We sought the biaxial strain in the (11-20) plane at which the volume per atom of Te (P3_221) reaches 31.62 Å³, within 0.07 Å³, using LDA calculations in CP2K 2026.2. Runs can be carried out only at -2, -1, 0, +1 and +2 %, with no intermediate settings.

We began at 0 %, which yields 32.11 Å³. It is known that stretching a crystal usually gives it more volume. As the value reached so far is too high, the search moves to the side this points to, where −1 % gives 31.75 Å³. This moves toward the target without reaching it, and the next run, further on at −2 %, yields 31.41 Å³. Neither −2 % nor −1 %, which are adjacent among the available settings, brings the result within the tolerance, even though the target of 31.62 Å³ lies between their results. The closest is −1 %, with 31.75 Å³. On a straight line between the two results, the target would be reached at about −1.4 %.